At what strain along [100] under uniaxial stress does the transverse strain of Cd4TeSe2S (Pmm2) reach −0.47 %, to within 0.10 %? Calculations with PBE in VASP answer the question. Any answer has to come from a short list, since runs are available at -3, -1.5, +1.5 and +3 % and nowhere in between.

At −3 %, the starting point, the result is 1.01 %. Because a crystal that is stretched in one direction usually shrinks across it, a value that is too high points towards +1.5 %. Running that setting yields −0.51 %. The result is within the tolerance, so the search finishes after two runs.